Finding the biaxial strain in the (010) plane that gives Zr2TiNbSi2C2 (Pmm2) the wanted volume per atom

The aim here is to find the biaxial strain in the (010) plane at which the volume per atom of Zr2TiNbSi2C2 (Pmm2) reaches 15.605 Å³, within 0.030 Å³. The calculations use r2SCAN in VASP. The settings available for the runs were -0.8, 0, +0.8 and +1.6 %, and no others.

We start at 0 %, which gives 15.406 Å³.

The value so far is too low. Since stretching a crystal usually gives it more volume, the next setting should lie on the side that corrects this, so we try +0.8 %, which gives 15.605 Å³.

With this result inside the tolerance, we can stop the search.